Aim: the biaxial strain in the (001) plane that brings the mean nearest-neighbour distance of Zr4TaNbMo2N8 (Fmm2) to 2.236 Å, within 0.001 Å. Method: PET-MAD-S 1.6 in UPET 0.3.1. I can run the calculations only at the following settings: 0, +1, +2 and +3 %.

The first run, at 0 %, gives 2.210 Å. The last run left the value too low. Given that stretching a crystal usually moves its atoms apart, the next setting should be +1 %. With it I get 2.224 Å. From a straight line through the last two results, I expect the target near +1.9 %. At +2 %, the nearest setting I can use, the result is 2.232 Å. The value moved toward the target without reaching it, so I continue to +3 %. It gives 2.236 Å. This is within the tolerance, so I stop here.